# A screen of crystals that contain arsenic for a chosen transverse speed of sound

Here the aim was a transverse speed of sound of 1.692 km/s, within 0.060 km/s, among 12 crystals that contain arsenic. Each candidate was calculated in turn at the PBEsol level in VASP 6.6.1. Below, the candidates are listed together with their mean nearest-neighbour distance, taken from earlier calculations.

| candidate | structure | mean nearest-neighbour distance (Å) |
|---|---|---|
| SrAs2O6 | P-31m | 1.9271 |
| CsZn4AsN2 | P4/mmm | 2.3116 |
| AlInAs2 | P3m1 | 2.5114 |
| AlGaIn2SbAs3 | Pmm2 | 2.5426 |
| AlGa4AsP4 | Imm2 | 2.3692 |
| NaAs | P2_12_12_1 | 2.7028 |
| TiIrAs | half-Heusler | 2.5440 |
| B5SbAs2P2 | Imm2 | 2.0418 |
| AlIn3Sb2As2 | C2 | 2.5900 |
| AlGa2SbAs2 | I-4m2 | 2.5013 |
| In4AsPN2 | P-42m | 2.3098 |
| GaInAs2 | P3m1 | 2.5030 |

Earlier results for crystals that contain arsenic show that those with a larger mean nearest-neighbour distance mostly have a lower transverse speed of sound, and this trend guided the choice of candidates.

We began with SrAs2O6, whose transverse speed of sound comes out as 3.551 km/s. Next, AlGa4AsP4 was chosen for its larger mean nearest-neighbour distance of 2.3692 Å, since the previous value was too high. It yields 3.496 km/s. With the value above the target, we turned to NaAs, whose mean nearest-neighbour distance is larger at 2.7028 Å, giving 1.688 km/s. Accordingly, this is the crystal being sought, found after three runs.